Sought here is the pressure that gives Cu2O (Pn-3m) a change in volume per atom of −9.6 % within 0.3 %. The values come from r2SCAN in VASP 6.6.1. At settings other than 4, 8, 12 and 16 GPa, no runs can be done.

First run: 8 GPa, giving −5.3 %.

That is too high, and one run does not show which way to go, so a second run follows at 16 GPa. It gives −9.5 %.

This falls within the tolerance, so the search for −9.6 % ends with two runs.